## Search over pressure for a target minimum direct gap in Ba2TiSnO6 (P4/mmm)

This search looks for the pressure at which Ba2TiSnO6 (P4/mmm) has a minimum direct gap of 3.61 eV, within 0.04 eV. Each run uses PBE+U in SIESTA. Before these calculations, all structures had been relaxed with PBEsol. Runs are available only at 0, 4, 8 and 16 GPa.

At 0 GPa, the first run gives 2.84 eV. The starting setting was the most extreme one available. Its value fell short of the target. Settings on the far side do not exist, so the search moved the other way. With 4 GPa, the value is 3.07 eV. A straight line through the last two results meets the target near 13.4 GPa. The run at 16 GPa gives 3.59 eV. This is within the tolerance of the target, so the search stops.